This study searches 9 films that contain fluorine for an ionisation energy of 8.0 eV within 0.1 eV. Each candidate is evaluated in turn with PBE as implemented in GPAW 26.7.0. The crystal structures had previously been relaxed with PBEsol.

The candidates are listed below together with their band gap, as obtained in earlier calculations.

| candidate | crystal structure | film | band gap (eV) |
|---|---|---|---|
| NaPF6(001) | Fm-3m | 11.7 Å | 6.9 |
| KNaF2(11-20) | R-3m | 8.7 Å | 4.8 |
| CsRbSnF6(11-20) | P3m1 | 12.4 Å | 5.2 |
| LiAuF6(10-10) | R-3 | 4.3 Å | 0.3 |
| SrF2(010) | Pnma | 7.5 Å | 6.1 |
| CsRbTiF6(11-20) | P3m1 | 12.1 Å | 4.6 |
| CsScF4(100) | I-4m2 | 8.1 Å | 6.4 |
| SnF2(001) | P4_12_12 | 6.1 Å | 2.9 |
| Ge4F(111) | – | 13 Å, H-capped, F at the surface | 0.2 |

The choice of candidates is guided by the observation, from earlier results for films that contain fluorine, that a larger band gap tends to coincide with a higher ionisation energy. For the first candidate, SrF2(010), the calculated ionisation energy is 7.3 eV. The result is below the target, so NaPF6(001), with a larger band gap of 6.9 eV, is calculated next and gives 9.1 eV. From a linear estimate through the last two points, the target should lie at a band gap of approximately 6.4 eV. We therefore calculate CsScF4(100) (6.4 eV), the nearest remaining candidate, obtaining 8.0 eV. This crystal therefore meets the criterion of 8.0 eV, and the search concludes after three runs.